Calculations with r2SCAN in the unnamed plane-wave code are used to locate the biaxial strain in the (001) plane at which the basal-plane Drude plasma energy of Rh (fcc) equals 10.46 eV to within 0.01 eV. Runs are available only at -1.6, -0.8, +0.8 and +1.6 %.

Run 1 at +1.6 %: 10.18 eV.

The first result, obtained at the outermost setting, is under the target. All remaining settings therefore lie in one direction, and the next run, with +0.8 %, gives 10.25 eV.

The last two results, joined by a straight line, point to about -1.60 %. We run the nearest available setting, -1.6 %, and obtain 10.46 eV.

This meets the target of 10.46 eV within the allowed deviation. No further runs are needed.